Here's a search for the pressure at which BaSe (rock salt) has an isotopically pure lattice thermal conductivity at 300 K of 8.6 W/(m K) (tolerance 0.4 W/(m K)). All runs are PBEsol, done in GPAW. The calculations can only be done at 0, 2, 4 and 8 GPa. Any answer has to come from that set.

At 2 GPa, the first calculation comes out at 11.1 W/(m K). That's too high, and from one run there's no telling which way to go, so the second run is at 4 GPa. It gives 13.3 W/(m K).

A straight line through the last two runs hits the target at about -0.3 GPa. The nearest setting available is 0 GPa, which gives 8.4 W/(m K). That's within the tolerance, so the search is done.